Which of the crystals of space group P4/nmm reaches the wanted elastic constant C13

Which of 11 crystals of space group P4/nmm has an elastic constant C13 of 50.67 GPa, within 5.00 GPa? The elastic constant C13 is calculated with PET-OMat-S in UPET, one candidate at a time. The table below gives the volume per atom of every candidate, taken from earlier calculations.

```
candidate   volume per atom (Å³)
LaZn2AlAs                  20.74
ZrAl2Cu                    16.75
NiPd                       13.11
CaLiBi                     26.88
HfCoNiSi2                  13.45
MgCuBi                     21.67
CoCu4Ag2Rh                 13.57
CoRuAs                     13.25
ScHfAl                     21.97
YMgBiSb                    27.07
TiTaCu                     15.73
```

The search relies on a trend seen in earlier results for crystals of space group P4/nmm. Those with a larger volume per atom mostly have a lower elastic constant C13.

1. YMgBiSb is calculated first. The result is 26.01 GPa.
2. That is too low, so the next candidate has a smaller volume per atom: ScHfAl, with 21.97 Å³. It gives 47.96 GPa.

ScHfAl meets the target with 47.96 GPa, after two runs.